Screening of crystals of two elements by minimum direct gap

The task is to find which of 10 crystals of two elements has a minimum direct gap of 5.884 eV, within 0.200 eV. The minimum direct gap is calculated for one candidate at a time with LDA in PySCF. All calculations start from geometries relaxed with r2SCAN.

As a guide, the mean atomic mass of each candidate is tabulated below.

| candidate | structure | mean atomic mass (u) |
|---|---|---|
| SrSe | rock salt | 83.3 |
| SiS2 | P3_221 | 30.7 |
| SiSe2 | P3_221 | 62.0 |
| OsAs2 | Pnnm | 113.4 |
| SnO2 | P6_222 | 50.2 |
| BaF2 | P-62m | 58.4 |
| CsAu | CsCl type | 164.9 |
| Rb2Se | antifluorite | 83.3 |
| GeO2 | I-42d | 34.9 |
| SiO2 | P3_221 | 20.0 |

Among crystals of two elements, a higher mean atomic mass has in earlier results mostly gone with a smaller minimum direct gap, and the selection is made accordingly.

First, Rb2Se was calculated, giving 1.845 eV. The result falls short of the target. The next candidate is therefore SiS2, whose mean atomic mass is lower at 30.7 u. Its result was 2.525 eV. The value lies below the target. The next calculation was for SiO2, which has a lower mean atomic mass (20.0 u), and the result was 5.979 eV. This identifies the crystal in question, and no further candidates were examined.